The task is to pick out, from 11 crystals of three elements, one with a band gap of 2.42 eV within 0.10 eV. The candidates are calculated singly with PBE+D3(BJ) in PySCF. All geometries come from an earlier relaxation with PBE.

Each candidate's mean atomic mass is known in advance, and the list is below.

```
candidate,mean atomic mass (u)
Al3SbAs2 (Imm2),59
AlIn3P4 (Pmm2),62
GaInP2 (P-4m2),62
GaAlP2 (P-4m2),40
Al6As5P (Cm),47
Si5SnC6 (R3),28
Al2AsP (P-4m2),40
AlInP2 (P3m1),51
GaAlN2 (P-4m2),31
AlIn3Sb4 (Pmm2),107
Cu3AsS4 (Pmn2_1),49
```

Earlier results for crystals of three elements show that those with a higher mean atomic mass mostly have a smaller band gap. We use this to guide the choice.

First up is AlIn3Sb4, with a band gap of 0.00 eV. The result is below the target, so the next pick has a lower mean atomic mass. That is Al6As5P, with 47 u, and it gives 1.63 eV. The value is too low, so we went for Si5SnC6, which has a lower mean atomic mass of 28 u. It gives 2.47 eV. With that, we have found the crystal we wanted, and no further candidates need checking.